### Finding the biaxial strain in the (0001) plane at which PbSbAsO6 (P-31c) attains a chosen band gap

Using LDA in CP2K, I searched for the biaxial strain in the (0001) plane at which the calculated band gap of PbSbAsO6 (P-31c) equals 1.791 eV to within 0.040 eV. Calculations can be carried out only at the following settings: -2.4, -1.2, 0, +1.2 and +2.4 %.

I began at -1.2 % and obtained 1.919 eV. With the result above the target and no direction yet known, I tried -2.4 % next, which gave 2.124 eV.

A straight line through the last two runs reaches the target at about -0.5 %. The nearest available setting is 0 %, which gave 1.711 eV. Neither -1.2 % nor 0 % brought the result within the tolerance, although these adjacent settings bracket the target of 1.791 eV. The best of the two is 0 %, at 1.711 eV. By linear interpolation, the target would be met at approximately -0.5 %.